Goal: a minimum direct gap of 5.60 eV for Al2O3 (R-3c), within 0.06 eV, by adjusting the biaxial strain in the (0001) plane. Calculations: LDA (VWN), FLEUR MaX-R8.1. All structures come from an earlier relaxation with PBEsol. I have -2, -1, 0, +1 and +2 % to choose from when setting up runs, and nothing in between.

The first run, at 0 %, gives 6.07 eV. The result is too high. I made a second run at +1 % to find the direction, and it gives 5.77 eV. From a linear estimate over the last two runs, the target should be near +1.6 %. The nearest setting I can use is +2 %: 5.46 eV. I stopped here without a setting that works. The neighbours +1 % and +2 % give results on either side of 5.60 eV, and neither falls within the tolerance. +2 % comes closest with 5.46 eV. Interpolating linearly between them gives about +1.5 %.